Using GPAW 26.7.0 with PBEsol, we look for the biaxial strain in the (001) plane at which the minimum direct gap of FeS2 (Pnnm) comes to 1.37 eV, to within 0.01 eV. Geometries come from an earlier relaxation with LDA. Runs are possible only at -1, 0, +1 and +2 %.

Starting at 0 % yields 1.29 eV. Since the value is too low and a single run cannot tell the direction, +2 % is tried next, giving 1.12 eV. By a linear estimate, the target lies at about −0.9 %. Running at the nearest setting, −1 %, yields 1.37 eV. This falls within the tolerance, so the search for 1.37 eV ends with three runs.